### Biaxial strain in the (0001) plane that gives Zn5Hg2TeS6 (R3m) the wanted volume per atom

This run series determines the biaxial strain in the (0001) plane at which the volume per atom of Zn5Hg2TeS6 (R3m) reaches 22.39 Å³, within 0.06 Å³. Each run is a PBEsol calculation in VASP. The available settings are limited to -2, -1, 0, +1 and +2 %.

The starting setting is 0 %. The calculated value there is 22.13 Å³.

The value so far is too low. Since stretching a crystal usually gives it more volume, the next setting is taken from the side this points to. That setting is +1 %. It gives 22.41 Å³. The target of 22.39 Å³ is reached within the tolerance. The search stops after two runs.